We search 10 crystals of four elements for a mean nearest-neighbour distance of 2.791 Å, with a tolerance of 0.020 Å, calculating one candidate at a time with PBEsol in the unnamed code. For every candidate, the mean atomic mass is already known and is given in the following table.

| candidate | structure | mean atomic mass (u) |
|---|---|---|
| LaAl2AsO6 | R32 | 36.38 |
| CuAg3Pd2Sn2 | Amm2 | 104.68 |
| KAg2AsO4 | I-42m | 49.22 |
| Al8As4P3N | R3m | 38.90 |
| Si2GeSnO8 | P1 | 31.29 |
| TiRuPb2O6 | P4/mmm | 65.93 |
| Mg4Zn2Te3S3 | Cm | 58.91 |
| AlInSbN | Cm | 69.39 |
| LaNb2AgO7 | I-4m2 | 49.51 |
| ReMoTe2S2 | Imm2 | 100.25 |

Previous work on crystals of four elements shows that a higher mean atomic mass mostly comes with a larger mean nearest-neighbour distance, which gives us a sensible order in which to try the candidates.

First, Si2GeSnO8 is calculated, giving a mean nearest-neighbour distance of 1.683 Å. This is too low, so the next candidate should have a higher mean atomic mass: ReMoTe2S2, with 100.25 u. It gives 2.481 Å. To bring the value up, we pick a crystal with a higher mean atomic mass: CuAg3Pd2Sn2, at 104.68 u. This gives 2.791 Å. This crystal meets the requirement, so no further candidates need to be checked.